The aim is to find the biaxial strain in the plane normal to [001] at which the volume per atom of Hf (hcp) reaches 21.01 Å³, within 0.10 Å³. Calculations with r2SCAN in the unnamed code are used to answer this. Only the settings -4.54, -3.36, -0.65, -0.48, 0, +0.7 and +3.34 % were available for the runs.

We start at 0 %, where the calculation yields 22.35 Å³. At this point the result is too high. It is known that stretching a crystal usually gives it more volume. This points the search toward -0.65 %, where the value is 22.16 Å³. A linear estimate from the last two results places the target near -4.58 %, so the next run is at -4.54 %, the closest available setting. It yields 21.03 Å³. That value is close enough to the target of 21.01 Å³, and no further runs are needed.

The table below lists all runs described above, in the order in which they were made.

```
strain (%)  volume per atom (Å³)
0                          22.35
-0.65                      22.16
-4.54                      21.03
```